A crystal with a chosen Young's modulus, picked from crystals of space group P3m1 that contain oxygen

Question: which of 12 crystals of space group P3m1 that contain oxygen has a Young's modulus of 48.4 GPa, within 2.0 GPa? The Young's modulus is calculated with MACE-MPA-0 in MACE, one candidate at a time.

Known formation energy, taken from earlier calculations, per candidate:

| candidate | formation energy (eV/atom) |
|---|---|
| NaCu4SO3 | -0.530 |
| ZrHfNbPb3O9 | -2.479 |
| LuScAl2O6 | -3.275 |
| LaEuO3 | -3.225 |
| Mg3CdO4 | -2.328 |
| Hf2Ge3SnO9 | -2.265 |
| Mg4GeSnO8 | -2.320 |
| MgCd3O4 | -1.514 |
| Zn2CuO3 | -1.205 |
| NdYO3 | -3.559 |
| Rb2KTa3O9 | -2.749 |
| Zn2CdCuO4 | -1.153 |

For crystals of space group P3m1 that contain oxygen, earlier results indicate that the Young's modulus is mostly lower where the formation energy is higher. The search uses this to decide which candidate to try.

First candidate: LuScAl2O6, with 116.9 GPa. Above the target. A higher formation energy is needed, so Zn2CdCuO4 comes next, with -1.153 eV/atom. Its result is 66.8 GPa. The result is above the target. NaCu4SO3 has a higher formation energy (-0.530 eV/atom) and is tried next. It gives 47.6 GPa. With 47.6 GPa, NaCu4SO3 is close enough to 48.4 GPa. The search ends after three runs.